Among 13 crystals that contain silicon, a crystal with an effective electron mass of 0.44 mₑ (tolerance 0.04 mₑ) was sought. Each candidate was calculated in turn with PBEsol in GPAW. Before these calculations, all structures were relaxed with r2SCAN. The band gap of each candidate was already known from earlier calculations and is listed below.

| candidate | structure | band gap (eV) |
|---|---|---|
| TiSiO4 | P-3m1 | 3.28 |
| Si3SnO8 | Fmm2 | 3.63 |
| Si4GeSnN8 | Pm | 2.80 |
| CaCu2SiSeS3 | Cm | 1.38 |
| Si2SnN4 | Pm | 2.18 |
| Mg3Ti2ZnSi2O12 | P1 | 3.36 |
| HfSi2SnO8 | P2 | 3.58 |
| ZnCu2SiSeS3 | Cm | 0.94 |
| Si3CO8 | Fmm2 | 6.26 |
| Si2GeSnO8 | P3m1 | 3.11 |
| Si3GeO8 | P3 | 5.06 |
| HfSiC2 | P6_3mc | 1.05 |
| Be2SiSnP4 | I-4 | 0.89 |

The choice was guided by earlier results for crystals that contain silicon, among which a larger band gap mostly went with a larger effective electron mass.

Be2SiSnP4 was calculated first. Its effective electron mass came out at 0.32 mₑ. With the result too low, the search moved to a larger band gap: HfSiC2 (1.05 eV), which gave 0.31 mₑ. Against expectation from the band gap, the result for HfSiC2 moved away from the target. The search was continued. Since the value fell short of the target, CaCu2SiSeS3 was chosen for its larger band gap of 1.38 eV. The result was 0.24 mₑ. The result for CaCu2SiSeS3 moved away from the target, contrary to the rule of thumb, so the band gap was not all that counted. The search continued. Since the value fell short of the target, Si4GeSnN8 was chosen for its larger band gap of 2.80 eV. The result was 0.43 mₑ. The requirement was met, and no further crystals were examined.